**Which biaxial strain in the (0001) plane gives LaYO3 (P3m1) the minimum direct gap I wanted**

Here the goal is a minimum direct gap of 4.232 eV for LaYO3 (P3m1), to within 0.010 eV, by adjusting the biaxial strain in the (0001) plane. I did the calculations with PBE in GPAW. My runs are limited to 0, +1, +2 and +3 %, with nothing in between.

I started at 0 % and got 4.455 eV. With the first run placed at one end of the range of settings and its result too high, all remaining candidates lie on a single side. Among them, +2 % comes next, and it gives 4.315 eV. Fitting a straight line to the last two points puts the target near +3.2 %, so I ran the closest available setting, +3 %, and got 4.228 eV. That is within the tolerance, so I stopped there.